Finding a wanted bulk modulus among crystals that contain hafnium

I sought, among 10 crystals that contain hafnium, a crystal with a bulk modulus of 259 GPa within 6 GPa. The bulk modulus was computed with PET-OMAD-S in UPET 0.3.1, one candidate at a time. Earlier calculations provide the formation energy of every candidate, and I collect them here.

| candidate | formation energy (eV/atom) |
|---|---|
| Hf4NbC3N2 (Imm2) | -1.36 |
| HfInC2 (P2/m) | 0.36 |
| HfTiSi2Ge2 (F222) | -0.55 |
| ZrHf2Ta3N6 (P-62m) | -1.62 |
| Hf5GeN8 (F-43m) | -1.48 |
| Zr2HfWC4 (Cm) | -0.76 |
| HfTi2TaSi8 (Pm) | -0.60 |
| HfPtSi2 (Pmn2_1) | -0.71 |
| Hf3Ti3Mo2N4 (C2) | -1.18 |
| HfSiSe (P4/nmm) | -1.09 |

For crystals that contain hafnium, previous results indicate that the bulk modulus is mostly lower when the formation energy is higher. This tells me which candidate to take next.

I began with Hf3Ti3Mo2N4, for which the bulk modulus comes out as 186 GPa.

This is too low, so I turned to a crystal with a lower formation energy: ZrHf2Ta3N6, whose formation energy is -1.62 eV/atom. It gives 274 GPa.

From the last two results, a linear estimate gives a formation energy of about -1.55 eV/atom for the target. The candidate left with the closest formation energy is Hf5GeN8 (-1.48 eV/atom), and it gives 219 GPa.

In all, I made three runs in this search. On the evidence of those runs and of the rule by which candidates were chosen, the crystal I was seeking should have a formation energy between -1.62 eV/atom and -1.48 eV/atom, but no candidate left untried lies in that interval. The closest value among my results was 274 GPa, obtained for ZrHf2Ta3N6.